### Finding the thickness of a film with (10-11) faces that gives SrMg2As2 (P-3m1) a set band gap

For SrMg2As2 (P-3m1), the thickness of a film with (10-11) faces that gives a band gap of 1.46 eV, within 0.01 eV, is sought with LDA calculations in SIESTA. Before these calculations, each structure was relaxed with HSE06. The search is limited to runs at 6.8, 10.1, 13.5 and 16.9 Å.

The search starts at 13.5 Å and gets 1.49 eV. This is above the target. To find the direction, a second run follows at 16.9 Å, giving 1.47 eV. The result lies within tolerance, and the search is complete after two runs.